The question is which of 8 sheets that contain indium has an ionisation energy of 6.08 eV, within 0.02 eV. It is answered by calculating the ionisation energy of the candidates one by one, with r2SCAN+rVV10 in VASP 6.6.1. A different method, r2SCAN+D3(BJ), had been used to relax the crystal structures before these calculations were made.

Before the search is started, the known values of band gap for the candidates are listed, taken from earlier calculations.

```
candidate,form,band gap (eV)
In2TeSe,single layer,1.801
Ga5InTe6,2 layers,1.234
In2SeS,2 layers,1.662
InTeI,2 layers,1.531
InS,2 layers,1.845
GaInSe2,2 layers,1.530
Ga2In4TeSe5,single layer,1.501
InSe,3 layers,1.706
```

For sheets that contain indium, the band gap and the ionisation energy have mostly risen together in earlier results: a larger band gap went with a higher ionisation energy. The next candidate is chosen on this basis.

A value of 5.75 eV is obtained for Ga2In4TeSe5, the first candidate.

A larger band gap should bring the value up, so In2SeS is chosen, with 1.662 eV. Its result is 6.13 eV.

The result lies above the target. For this reason InTeI is taken next, as its band gap is smaller (1.531 eV). A value of 6.09 eV is obtained.

This crystal is therefore the one that was looked for, and the search is complete.